We looked for the biaxial strain in the (001) plane that brings the mean nearest-neighbour distance of K4ZnP2 (C222_1) to 2.859 Å, with a tolerance of 0.004 Å, using r2SCAN in VASP 6.6.1. Our choice was restricted to the settings we could actually run, which were 0, +1.5, +3 and +4.5 %.

The run at 0 % comes out at 2.846 Å.

Since stretching a crystal usually moves its atoms apart and our value was too low, it made sense to try +3 % next. That run gave 2.877 Å.

Following a straight line through the two latest points, the target should be at roughly +1.3 %. At +1.5 %, the closest setting available, we get 2.867 Å.

Neither 0 % nor +1.5 % gets within the tolerance of the target, even though 2.859 Å lies between their results and no setting lies between them. The best we have is +1.5 % at 2.867 Å. Interpolating linearly gives an estimate of about +0.9 %.

For reference, the following table collects every run described above in the order they were done.

| strain (%) | mean nearest-neighbour distance (Å) |
|---|---|
| 0 | 2.846 |
| 3 | 2.877 |
| 1.5 | 2.867 |